The question was which of 15 crystals of space group P4/mmm that contain carbon has a Debye temperature of 973.47 K, within 20.00 K. The Debye temperature had to be calculated with PBEsol in VASP 6.6.1 for one candidate at a time. Earlier calculations provide the mean nearest-neighbour distance for all of the candidates, which I list here.

```
candidate  mean nearest-neighbour distance (Å)
TiTa3C4                                   2.17
HfTiAsC                                   2.39
TaWC2                                     2.20
Hf2CN                                     2.27
ZrTiCN                                    2.20
HfNbCN                                    2.23
TiVCN                                     2.07
Zr2PC                                     2.49
HfTa3C4                                   2.23
ZrNbCN                                    2.24
TiMoCN                                    2.13
TiVC2                                     2.10
HfTaCN                                    2.23
ZrTiC2                                    2.25
HfTiC2                                    2.23
```

To choose the next candidate, I relied on earlier results for crystals of space group P4/mmm that contain carbon: those with a larger mean nearest-neighbour distance mostly show a lower Debye temperature. The search began with Zr2PC, which gave 587.73 K. To bring the value up, the next crystal needed a smaller mean nearest-neighbour distance. I took HfNbCN, with 2.23 Å, and the result was 625.26 K. Since this falls short of the target, I turned to a crystal with a smaller mean nearest-neighbour distance, namely TiVCN (2.07 Å), and obtained 954.62 K. This is the crystal I was looking for, so the search ends here.